Which of 9 films with (11-20) faces has a density of states near the Fermi level of 0.41 states/eV per atom, within 0.02 states/eV per atom? I calculate the density of states near the Fermi level with PBEsol in GPAW, one candidate at a time. From earlier calculations I already have the mean nearest-neighbour distance for every candidate:

| candidate | crystal structure | film | mean nearest-neighbour distance (Å) |
|---|---|---|---|
| Y2In(11-20) | P6_3/mmc | 5.3 Å | 3.18 |
| CrFeTeSe(11-20) | P3m1 | 7.7 Å | 2.43 |
| ZrB2(11-20) | – | 8 Å, Zr at the surface | 2.00 |
| AlAg(11-20) | R-3m | 8.8 Å | 2.72 |
| WSiC2(11-20) | P3m1 | 4.6 Å | 1.87 |
| Li2Hf3Sn5(11-20) | – | 8 Å, Li at the surface | 3.02 |
| TiNbC2(11-20) | R-3m | 9.3 Å | 2.12 |
| Ti3Al2(11-20) | – | 7 Å, Al at the surface | 2.76 |
| HfWC(11-20) | P3m1 | 7.7 Å | 2.10 |

Among films with (11-20) faces, a larger mean nearest-neighbour distance has mostly gone with a higher density of states near the Fermi level in earlier results, and this guides my choice.

First I calculate TiNbC2(11-20) and get 0.36 states/eV per atom.

That is too low, so I take a crystal with a larger mean nearest-neighbour distance next: AlAg(11-20), whose mean nearest-neighbour distance is 2.72 Å. It gives 0.42 states/eV per atom.

This is the crystal I was looking for, so the search ends here.